## A target effective electron mass among crystals that contain oxygen

Task: among 13 crystals that contain oxygen, find one whose effective electron mass is 0.9 mₑ, within 0.1 mₑ. The effective electron mass comes from PBE calculations in CP2K 2026.2, done one at a time. The structures were relaxed with a different method, PBEsol, before these calculations.

The table below gives the band gap of every candidate, taken from earlier calculations.

```
candidate,structure,band gap (eV)
SnSiO3,R-3,1.78
Hf3GeO8,Pmm2,2.09
Ta2Cd2O7,Fd-3m,2.15
CaHf2PbO6,P4mm,3.07
LiTaO3,C2/m,4.28
AlIn3O6,Cm,1.17
Hf3Si2GeSn2O16,Pmm2,2.12
SiGeSn2O8,I-4,1.51
Sc2Zn2AlGaO8,Pm,2.81
SrMgO4,P2_1/c,2.75
SnSeO4,Cmmm,0.45
Zr4HfO10,R-3m,3.53
ScGaCu2O4,C2/m,1.26
```

For crystals that contain oxygen, earlier results show that the effective electron mass is mostly larger where the band gap is larger. This helps in choosing which candidate to try. First comes Hf3GeO8, with an effective electron mass of 0.5 mₑ. That is too low, so the next candidate has a larger band gap: Zr4HfO10, with 3.53 eV. It gives 0.9 mₑ. That settles it: this is the crystal that was looked for.